A search among films with (100) faces for a given ionisation energy

We searched among 9 films with (100) faces for one with an ionisation energy of 6.7 eV, within 0.1 eV, calculating the ionisation energy with PBE in VASP for one candidate at a time. Structural relaxation had been carried out separately with PBEsol before the properties were computed. Earlier calculations provide the band gap for each candidate, and these values are collected in the following table.

\begin{tabular}{lrrr}
\hline
candidate & crystal structure & film & band gap (eV) \\
\hline
Cd2Pb3Te5(100) & C2/m & 12.8 Å & 0.7 \\
BaCu2S2(100) & I4/mmm & 7.7 Å & 0.5 \\
PbBr2(100) & rutile & 17.6 Å & 2.6 \\
Hf2Ti2SeO7(100) & – & 12 Å, Se at the surface & 1.3 \\
GaInO3(100) & C2/m & 12.7 Å & 1.9 \\
Si3GeC2(100) & Imm2 & 9.4 Å & 0.6 \\
CuAgS(100) & Cmcm & 7.8 Å & 1.5 \\
RbNaLi2O2(100) & Pmn2\_1 & 3.4 Å & 1.5 \\
NbAlO4(100) & C2/m & 17.4 Å & 3.2 \\
\hline
\end{tabular}

Earlier results for films with (100) faces link a larger band gap to a higher ionisation energy in most cases, and this tendency served as a guide in choosing among them.

The search started with CuAgS(100), whose ionisation energy comes out as 5.5 eV. The value falls short of the target, and we therefore selected GaInO3(100), whose band gap of 1.9 eV is larger. Its calculation gives 6.7 eV. With agreement within the tolerance, this crystal is the one sought, found after two runs.